The biaxial strain in the (001) plane is to be found at which ZnSiN2 (Pna2_1) has a minimum direct gap of 4.28 eV, within 0.01 eV. Calculations are done with PBE+D3(BJ)+U in VASP. Runs are restricted to the settings -0.5, 0, +0.5 and +1 %.

The search begins at 0 %, which gives 4.33 eV.
The value is too high, and the direction to go is not yet clear. A second run at +1 % gives 4.19 eV.
The last two runs, joined by a straight line, point to about +0.36 %. At +0.5 %, the nearest available, 4.28 eV is obtained.
The target of 4.28 eV is met within the tolerance. The search is complete after three runs.

The table below lists the runs described above, in the sequence in which they were performed.

| strain (%) | minimum direct gap (eV) |
|---|---|
| 0 | 4.33 |
| 1 | 4.19 |
| 0.5 | 4.28 |